This section searches 13 films that contain gallium for a minimum direct gap of 1.643 eV within 0.080 eV, calculating one candidate at a time with LDA in VASP 6.6.1. The mean nearest-neighbour distance of each candidate is known from earlier calculations and is listed in the following table.

```json
[
  {"candidate": "Al2Ga2InAs5(11-20)", "crystal structure": "R3m", "film": "6.1 Å", "mean nearest-neighbour distance (Å)": 2.445},
  {"candidate": "GaInTe2(11-20)", "crystal structure": "R-3m", "film": "4.2 Å", "mean nearest-neighbour distance (Å)": 2.764},
  {"candidate": "AlGaPN(11-20)", "crystal structure": "P3m1", "film": "5.2 Å", "mean nearest-neighbour distance (Å)": 2.013},
  {"candidate": "Sc3Ga2N5(100)", "crystal structure": "C2/m", "film": "13.9 Å", "mean nearest-neighbour distance (Å)": 2.057},
  {"candidate": "AlGaSbAs(11-20)", "crystal structure": "R3m", "film": "4.1 Å", "mean nearest-neighbour distance (Å)": 2.440},
  {"candidate": "GaCuSe2(110)", "crystal structure": "I-42d", "film": "7.8 Å", "mean nearest-neighbour distance (Å)": 2.332},
  {"candidate": "La2AlGaO6(11-20)", "crystal structure": "R-3", "film": "8.1 Å", "mean nearest-neighbour distance (Å)": 1.960},
  {"candidate": "Ga3SbAsP(100)", "crystal structure": "Imm2", "film": "8.1 Å", "mean nearest-neighbour distance (Å)": 2.406},
  {"candidate": "GaSb(110)", "crystal structure": "zinc blende", "film": "10.7 Å", "mean nearest-neighbour distance (Å)": 2.612},
  {"candidate": "GaAlN2(11-20)", "crystal structure": "P3m1", "film": "9.4 Å", "mean nearest-neighbour distance (Å)": 1.852},
  {"candidate": "Ga2In2As3P(11-20)", "crystal structure": "R3m", "film": "4.1 Å", "mean nearest-neighbour distance (Å)": 2.398},
  {"candidate": "AlGaO3(001)", "crystal structure": "C2/m", "film": "22.0 Å", "mean nearest-neighbour distance (Å)": 1.830},
  {"candidate": "GaAl3As4(010)", "crystal structure": "Cm", "film": "9.9 Å", "mean nearest-neighbour distance (Å)": 2.417}
]
```

For films that contain gallium, previous calculations indicate that the minimum direct gap is mostly smaller where the mean nearest-neighbour distance is larger. The candidates are selected on this basis. The first candidate is AlGaSbAs(11-20), whose minimum direct gap comes out as 1.494 eV. The result falls short of the target. The next candidate is therefore Ga2In2As3P(11-20), whose mean nearest-neighbour distance is smaller at 2.398 Å. Its result is 1.707 eV. This crystal is therefore the one sought, and the search ends.